Calculations with PBEsol in FLEUR are used to find the shear strain between [110] and [001] at which the band gap of BeTe (zinc blende) comes to 1.55 eV, within 0.02 eV. All structures used here had first been relaxed with r2SCAN. For this question the available settings are 0, +2.25, +4.5 and +6.75 %. No other values can be computed.

At 0 %, the first run yields 1.90 eV. The first run used a setting at one end of the available range, and its result was too high. Only settings on one side of it remain, so the next run uses +2.25 %, which gives 1.80 eV. A straight line through the last two runs reaches the target at about +7.9 %. The nearest available setting is +6.75 %, which gives 1.54 eV. This is close enough to the target to fall within the tolerance, and the search finishes with three runs.